Finding the share of In replaced by Al that gives InN (wurtzite) a chosen lattice parameter c

Our aim is a lattice parameter c of 5.354 Å for InN (wurtzite), within 0.040 Å, by choosing the share of In replaced by Al. We find the right setting through PBEsol calculations done with Quantum ESPRESSO. Only the following settings can be computed: 0, 25, 50, 87.5 and 100 %.

At 100 %, the first calculation yields 4.982 Å. Since the first run sat at an extreme setting and gave too low a value, only one direction is left to search. The next run used 50 %. It gave 5.378 Å. The result is within the tolerance of the target value, so no further runs are needed. In total the search took two runs. By interpolation between the runs, the exact value 5.354 Å corresponds to about 53.0 %.